Which of the 14 crystals that contain ruthenium reaches a c-axis Drude plasma energy of 5.15 eV, within 0.20 eV? We answer this by calculating candidates one at a time with PBEsol in VASP 6.6.1.

For each candidate, the Fermi velocity is known from previous calculations, as listed below.

| candidate | mean Fermi velocity (×10⁵ m/s) |
|---|---|
| NiRu2 (I4/mmm) | 3.81 |
| PtRhRu2 (I4/mmm) | 4.94 |
| Nb2CuRu (P4mm) | 3.46 |
| CuRuMo2 (P4mm) | 2.60 |
| NbAlPtRu (P4mm) | 3.92 |
| IrRu (P4/mmm) | 6.96 |
| NbIrRu2 (P4/mmm) | 4.84 |
| AlCoNiRu (I-4m2) | 2.32 |
| NiPt2Ru (P4/mmm) | 2.96 |
| AgRu3 (I4/mmm) | 3.70 |
| Co2NiRu (P-6m2) | 2.87 |
| Co2RuMo (P4/mmm) | 3.25 |
| CoIrRu (I4mm) | 3.95 |
| TiRu3 (I4/mmm) | 3.45 |

For crystals that contain ruthenium, previous results suggest that the Fermi velocity and the c-axis Drude plasma energy tend to rise together: a higher Fermi velocity mostly means a higher c-axis Drude plasma energy. The search makes use of this.

We started with NbIrRu2, which gives 7.49 eV. The result is above the target, which points to a crystal with a lower Fermi velocity. Next is Co2RuMo (3.25 ×10⁵ m/s), giving 5.82 eV. From a linear estimate through the last two points, the target corresponds to a Fermi velocity near 2.61 ×10⁵ m/s. The closest candidate left is CuRuMo2, at 2.60 ×10⁵ m/s, which yields 4.14 eV. The last two results define a straight line that reaches the target at a Fermi velocity of about 2.99 ×10⁵ m/s. Among those left, NiPt2Ru is closest (2.96 ×10⁵ m/s), and its result is 6.78 eV. A straight line through the last two results puts the target at a Fermi velocity of about 2.74 ×10⁵ m/s. Of the remaining candidates, Co2NiRu (2.87 ×10⁵ m/s) comes nearest, and it gives 5.11 eV. With this value inside the tolerance, the search is complete and this crystal is the answer.